Tuning the band gap of Ca2Mg2OF6 (Pmmn) through the biaxial strain in the (001) plane

At which biaxial strain in the (001) plane does Ca2Mg2OF6 (Pmmn) attain a band gap of 4.63 eV within 0.01 eV? I address this question with PBEsol in Quantum ESPRESSO 7.5. Only the settings -2, -1, 0, +1 and +2 % could be computed, so the answer has to be chosen from among them.

A first calculation at 0 % results in 4.65 eV.

Since the result is too high and one run does not indicate the direction, I add a run at +1 %, which gives 4.58 eV.

The search ended without a match. Between the adjacent settings 0 % and +1 %, the result passes through 4.63 eV, but neither run falls within the tolerance. Of the two, 0 % comes closest with 4.65 eV. Interpolating linearly, I estimate that the target corresponds to about +0.3 %.